I need the share of Cu replaced by Ag at which CuSbS2 (Pnma) has a mean nearest-neighbour distance of 2.4538 Å, with a tolerance of 0.0100 Å. To find it I ran r2SCAN calculations in VASP at several settings. I can run the calculation at 0, 25, 50, 75 and 100 % and at no other setting.

Starting point: 100 %, with a result of 2.4826 Å. The first run was at the end of the setting range, and its value was too high. With only one direction left, I moved to 50 %, which gave 2.3781 Å. A linear estimate from the last two points puts the target near 86 %. I ran the closest setting, 75 %, and got 2.4325 Å. No setting meets the target. The target of 2.4538 Å lies between the results for 75 % and 100 %, which are neighbours, but neither is within tolerance. The closest is 75 % with 2.4325 Å. A straight line between the two results reaches 2.4538 Å at about 86 %.